Which of 11 films with (11-20) faces has an ionisation energy of 4.833 eV, within 0.050 eV? We calculate the ionisation energy one candidate at a time with r2SCAN in VASP. The crystal structures used here had been relaxed beforehand with a different method, PBEsol. Earlier calculations provide the band gap for every candidate, as summarised below.

| candidate | crystal structure | film | band gap (eV) |
|---|---|---|---|
| Al4InP5(11-20) | R3m | 7.8 Å | 1.67 |
| GeTe(11-20) | R3m | 12.5 Å | 0.71 |
| TaGe2Sb(11-20) | R3m | 3.7 Å | 0.59 |
| Al3In2P5(11-20) | R3m | 4.0 Å | 2.35 |
| MgGaInO4(11-20) | R3m | 5.0 Å | 2.09 |
| GaInN2(11-20) | – | 7 Å, Ga at the surface | 1.21 |
| GeSn(11-20) | wurtzite | 8.6 Å, H-capped | 1.45 |
| GeSnTeS(11-20) | R3m | 6.2 Å | 0.46 |
| Si4GeC(11-20) | P3m1 | 3.6 Å | 0.66 |
| AlH3(11-20) | R-3c | 11.0 Å | 2.63 |
| AlSb(11-20) | wurtzite | 8.7 Å | 1.50 |

Among films with (11-20) faces, a larger band gap has mostly gone with a higher ionisation energy in earlier results, which helped direct the search.

1. The search starts with GeTe(11-20), for which the ionisation energy is 4.745 eV.
2. The result is below the target, so GeSn(11-20), with a larger band gap of 1.45 eV, is calculated next and gives 4.833 eV.

This is the crystal that was sought, and the search ends here.